### Finding the biaxial strain in the (10-10) plane that gives SrAlGeH (P3m1) a chosen density

The biaxial strain in the (10-10) plane is adjusted until the density of SrAlGeH (P3m1) lies within 0.01 g/cm³ of 4.23 g/cm³. Each run uses PBEsol as implemented in VASP. The calculations are available only at the following settings: -1, 0, +1 and +2 %.

Starting at 0 %, the calculation returns 4.16 g/cm³.

It is known that stretching a crystal usually lowers its density. With the current value too low, this fixes the side on which the next setting lies. The run at −1 % gave 4.23 g/cm³. This value is within the tolerance. The search ends after two runs.